# Which of the crystals that contain oxygen meets a target density

To find a density of 4.69 g/cm³, within 0.30 g/cm³, among 16 crystals that contain oxygen, we evaluate the candidates one at a time with PBEsol in the unnamed code.

Each candidate's mean atomic mass is known in advance, as the following table shows.

\begin{tabular}{lr}
\hline
candidate & mean atomic mass (u) \\
\hline
W3O (Pmm2) & 141.88 \\
NiAgO2 (P6\_3/mmc) & 49.64 \\
BaO (rock salt) & 76.66 \\
TeO2 (fluorite) & 53.20 \\
ZrTiO4 (P2\_12\_12) & 33.85 \\
KCaInWO6 (Imm2) & 47.38 \\
Zr2O (P6\_3/mmc) & 66.15 \\
TlGaO2 (R-3m) & 76.53 \\
Sr3Ru2O7 (I4/mmm) & 48.08 \\
Ba2TaBiO6 (R-3) & 76.06 \\
CuO2 (fluorite) & 31.85 \\
CdO (rock salt) & 64.20 \\
NiO2 (Cm) & 30.23 \\
Na2CO3 (C2/m) & 17.66 \\
Mg2H2O3 (P-3m1) & 14.09 \\
BaZrO3 (cubic perovskite) & 55.31 \\
\hline
\end{tabular}

Earlier results indicate that, within crystals that contain oxygen, the density is mostly higher where the mean atomic mass is higher. This trend guides the selection. First in line is BaZrO3, with a calculated density of 6.28 g/cm³. Too high, so we pick a crystal with a lower mean atomic mass. The choice is KCaInWO6, at 47.38 u, which gives 5.96 g/cm³. A straight line through the last two results puts the target at a mean atomic mass of about 15.91 u. Of the candidates left, Na2CO3 comes nearest with 17.66 u, and it gives 2.57 g/cm³. A linear estimate calls for a mean atomic mass of about 36.25 u. The nearest candidate still untried is ZrTiO4, at 33.85 u, and its result is 5.00 g/cm³. The linear estimate from the two latest results points to a mean atomic mass near 31.78 u. The closest remaining candidate is CuO2, at 31.85 u, which yields 5.90 g/cm³. For CuO2, the value moves the wrong way despite its mean atomic mass, which shows the limits of the rule of thumb. The search continues. To bring the result down, the next candidate is NiO2, whose mean atomic mass of 30.23 u is lower. It gives 4.60 g/cm³. This crystal is the one the search looks for, so the search ends.